The task: find the pressure at which InN (zinc blende) has a mean nearest-neighbour distance of 2.13 Å, to within 0.01 Å. Each run is an optB86b-vdW calculation in VASP 6.6.1. The choice is limited to 0, 5, 10 and 15 GPa, the only settings at which runs can be made.

A first run at 5 GPa gives 2.15 Å. Because pressure usually brings the atoms closer together, a value that is too high points to 15 GPa. That run gives 2.11 Å. From the last two runs, a linear estimate puts the target at about 10.0 GPa. At 10 GPa, the nearest available setting, the result is 2.13 Å. That is close enough to the target of 2.13 Å, and we are done after three runs.